**Finding the strain along [010] under uniaxial stress that gives GeSn3O8 (Cmmm) a chosen density**

Let me now determine at which strain along [010] under uniaxial stress the density of GeSn3O8 (Cmmm) equals 6.656 g/cm³ to within 0.008 g/cm³. I calculate it with PBEsol, running VASP. Keep in mind that the only settings I am able to compute are -1, 0, +1 and +2 %.

The first run, at 0 %, gives 6.709 g/cm³.

I have a value that is too high. Because stretching a crystal usually lowers its density, the next setting to try is +1 %, and it yields 6.656 g/cm³. This is close enough to the target of 6.656 g/cm³, and the search ends after two runs.